## Which of the crystals that contain potassium has the wanted density

Here the target is a density of 7.837 g/cm³, within 0.200 g/cm³. There are 11 crystals that contain potassium to choose from. We work through them one at a time with PET-OMat-S in UPET. The known values of mean atomic mass for the candidates are as follows.

```
candidate	structure	mean atomic mass (u)
KBe2BO3F2	R32	17.1
KAuS5	Ibam	56.6
K4CrPtF12	R-3m	35.1
Cs3K2Cl5	P4/mmm	65.4
KEuNi2As2	P-3m1	76.4
K4CdP2	R-3m	47.2
K4Sb2O5	Amm2	43.6
K2RuBr3Cl3	R3m	58.4
KN3	R-3m	20.3
K4P3	Cmcm	35.6
K3NaHg8	P3m1	145.4
```

Earlier results for crystals that contain potassium show a pattern. Those with a higher mean atomic mass mostly have a higher density. This guides our choice. K4CrPtF12 comes first. Its density is 3.483 g/cm³. The result is below the target. We move to K3NaHg8, with a higher mean atomic mass of 145.4 u. Its result is 7.719 g/cm³. That is the crystal we wanted. It took two runs.